We search 9 crystals of 5 elements for one with a formation energy of -0.61 eV/atom, within 0.04 eV/atom. Each candidate is calculated separately with PBE+D3(BJ) in the unnamed code. Earlier calculations give the mean nearest-neighbour distance of each candidate. They are listed below.

```
candidate      structure  mean nearest-neighbour distance (Å)
Hf3Sn3Te5SeS6       P31m                               2.6731
Al2GaTl3TeSe5         Cm                               2.5189
TaNbWSe2S4            Cm                               2.4632
Bi6Sb2Te10SeS         P1                               2.9773
VWMo2TeO7             Cm                               2.0584
W2Mo2TeSe6S         P3m1                               2.5276
Ga9In3TeSe2S9       P31m                               2.4354
TaNbWSe5S             Cm                               2.5197
Zr2TiSnN4Cl4        Fmm2                               2.2013
```

For crystals of 5 elements, those with a larger mean nearest-neighbour distance mostly have a higher formation energy. We use this to choose the next candidate.

We calculate Al2GaTl3TeSe5 first and get -0.38 eV/atom.

Since the result is too high, the next candidate has a smaller mean nearest-neighbour distance: Ga9In3TeSe2S9, at 2.4354 Å, giving -0.61 eV/atom.

This crystal fits, and the search is done after two runs.